Goal: among 10 crystals of space group Pmm2, one with a minimum direct gap of 3.36 eV, within 0.10 eV. Candidates run one by one with TASK in GPAW. Geometries come from an earlier relaxation with PBE.

Mean atomic mass, already known, for each candidate:

| candidate | mean atomic mass (u) |
|---|---|
| Pb2SeS | 131 |
| Cd2Hg2Te3Se | 136 |
| BaSrZrTiO6 | 46 |
| GaInSbP | 84 |
| BC2N | 12 |
| CaZnAsI | 77 |
| CaCdAsI | 89 |
| CaMgAsI | 67 |
| Al3InSb4 | 85 |
| Zn2Hg2Te3Se | 124 |

Among crystals of space group Pmm2, a higher mean atomic mass has mostly gone with a smaller minimum direct gap in earlier results. The choice follows this.

Start with CaMgAsI. Its minimum direct gap is 3.06 eV. That is too low, so the next candidate has a lower mean atomic mass: BaSrZrTiO6, with 46 u. It gives 3.41 eV. This crystal lies within tolerance of the target, and the search is complete.